Calculations with r2SCAN in the unnamed plane-wave code were used to determine at which biaxial strain in the (0001) plane the volume per atom of Ba2LaTaO6 (R-3) comes to 16.145 Å³, within 0.030 Å³. Runs are available at -3, -2, -1 and 0 % and at no other settings, which means the setting in question can only be one of these.

Starting at -1 %, the calculation gives 16.054 Å³. It is known that stretching a crystal usually gives it more volume. With the current value too low, this pointed the search toward 0 %, and the run there gave 16.197 Å³. Here the search stops short of success: the target 16.145 Å³ lies between the results for -1 % and 0 %, with no setting in between, and neither result is within the tolerance. The closer one is 0 %, at 16.197 Å³, and linear interpolation suggests about -0.4 %.